### A search through crystals of space group R3m for a wanted effective electron mass

The question in this part is which of 10 crystals of space group R3m has an effective electron mass of 1.051 mₑ, within 0.040 mₑ, where the effective electron mass is calculated for one candidate at a time with PBEsol in CP2K.

The band gap of each candidate is already known from earlier calculations and is listed in the table below.

```
candidate	band gap (eV)
Al8Sb4As3P	0.36
Al2Ga2InAs5	0.30
ZnSiN2	0.59
TaCu3TeSe3	1.31
MnInBr3	0.87
KNO3	2.97
NaNbO3	2.19
Al4InSb5	0.68
Al2CS	0.78
YInSeO	1.00
```

The choice of candidates was guided by earlier results for crystals of space group R3m, which show that those with a larger band gap mostly have a larger effective electron mass as well.

The first calculation was done for Al8Sb4As3P, and the result is 0.117 mₑ. The result is too low, which points to a larger band gap. The next candidate is therefore TaCu3TeSe3, with a band gap of 1.31 eV, and it gives 1.042 mₑ. Since this result lies within the tolerance, this crystal is the one being looked for, and the search was complete after two runs.